The band gap of Mg2SiSnN4 (C2) is calculated at several values of biaxial strain in the (001) plane with r2SCAN in VASP, until it reaches 2.57 eV to within 0.02 eV. Results can only be obtained for 0, +1.2, +2.4 and +3.6 %.

The first run, at 0 %, gives 2.72 eV. A value above the target from the first run, taken at an end of the range, leaves only one direction open. Next in that direction is +2.4 %, with a result of 2.41 eV. On a linear estimate from the two latest runs, the target lies near +1.2 %. The nearest setting is +1.2 %, giving 2.56 eV. The result is within the tolerance, and no further runs are needed.

Each calculation mentioned above appears in the following table, ordered as it was run.

```
strain (%),band gap (eV)
0,2.72
2.4,2.41
1.2,2.56
```